We want the minimum direct gap of TiSi2C3 (P3m1) to come to 2.15 eV, give or take 0.01 eV, by changing the strain along [0001] under uniaxial stress. Each run is a calculation with HSE06 in Quantum ESPRESSO 7.5. Before these calculations, the structures were relaxed with a different method, r2SCAN. Only the following settings are available for runs: -3, -2, -1 and 0 %.

A first calculation at 0 % yields 2.04 eV.

An initial calculation at the limit of the range gave a value below the target. Only settings in one direction are therefore left, and -2 % follows with 2.15 eV.

We have reached the target of 2.15 eV within the tolerance, which ends the search.